### A search of crystals of space group I-42m for a target net spin moment per atom

In this example we ask which of 12 crystals of space group I-42m has a net spin moment per atom of 0.571 μB, within 0.020 μB. The net spin moment per atom is calculated for one candidate at a time, using PBEsol in VASP 6.6.1.

Before we begin, it is helpful to see the density of states near the Fermi level of each candidate. The values in the table come from earlier calculations.

| candidate | DOS within 0.2 eV of the Fermi level (states/eV per atom) |
|---|---|
| CoCu2SnSe4 | 0.52 |
| MnAu2SnS4 | 0.24 |
| SrRu2PbO6 | 0.58 |
| CoCu2GeSe4 | 0.55 |
| Mn2GaAgTe4 | 0.20 |
| Tl2NiSnTe4 | 0.82 |
| SrEuTi2O6 | 1.07 |
| CoCu2GeTe4 | 0.66 |
| FeCu2SnS4 | 0.40 |
| Cu2HgSnO4 | 0.52 |
| FeCu2GeS4 | 0.32 |
| CoCu2GeS4 | 0.50 |

To choose among the candidates, we can draw on earlier results for crystals of space group I-42m. In these, crystals with a higher density of states near the Fermi level mostly have a smaller net spin moment per atom.

A first calculation is made for FeCu2GeS4. The result is 0.479 μB. This is too low, so we next choose a crystal with a lower density of states near the Fermi level: MnAu2SnS4, whose density of states near the Fermi level is 0.24 states/eV per atom. It gives 0.575 μB. This is the crystal we were looking for, and the search ends here after two runs.